Using PBEsol in GPAW, we search for the pressure at which the lattice parameter a of Mo3Ge (Pm-3n) equals 4.872 Å within 0.002 Å. The settings you can choose from are 0, 1.5, 3, 4.5 and 6 GPa, and nothing in between can be run.

Our first run is at 4.5 GPa. The result is 4.880 Å.

So far the value is too high. Since pressure usually shortens the lattice parameters, the next run uses 6 GPa, which gives 4.872 Å.

This lies within the tolerance of the target, so no further runs are needed.